## The pressure at which TaVSe5 (I4mm) reaches a chosen lattice parameter a

At which pressure does TaVSe5 (I4mm) have a lattice parameter a of 6.5590 Å, within 0.0004 Å? To find out, we run PBEsol calculations in VASP 6.6.1 at several settings. Here the available settings are 0, 0.5, 1, 1.5 and 2 GPa, and results exist for no others.

The first run, at 0 GPa, gives 6.5744 Å. As the value we have is too high, we use the fact that pressure usually shortens the lattice parameters to decide where to go next. This points to 0.5 GPa, for which the calculation gives 6.5676 Å.

A linear estimate based on the last two runs gives about 1.13 GPa. The nearest possible setting, 1 GPa, yields 6.5625 Å. A straight line through the last two runs reaches the target at about 1.34 GPa. The nearest available setting is 1.5 GPa, which gives 6.5590 Å. With this result inside the tolerance, the search is finished.